Calculations with PBEsol in the unnamed plane-wave code are used to find out which biaxial strain in the (001) plane brings the volume per atom of Li2PtH6 (Fm-3m) to 8.26 Å³, to within 0.02 Å³. Only a fixed set of settings is available for the runs, namely 0, +1.2, +2.4 and +3.6 %.

The first run, at +3.6 %, gives 8.40 Å³.

Because stretching a crystal usually gives it more volume, and the value at this point is too high, it makes sense to move to +2.4 %. This run gave 8.27 Å³.

This result is close enough to the target of 8.26 Å³, and the search stops after two runs.